Target: a maximum zone-centre phonon frequency without LO shift of 1120 cm⁻¹ within 2 cm⁻¹ for SiO2 (rutile). Variable: biaxial strain in the (001) plane. Calculations: BKS, LAMMPS. The admissible settings are 0, +0.75, +1.5 and +2.25 %, and no others.

Run 1 (0 %): 1165 cm⁻¹. Since the first run already sat at an end of the range and came out too high, every remaining candidate lies on one side of it. Next: +1.5 %. Result: 1135 cm⁻¹.

A straight line through the last two runs reaches the target at about +2.25 %. The nearest available setting is +2.25 %, which gives 1121 cm⁻¹. This is within the tolerance, and the search ends.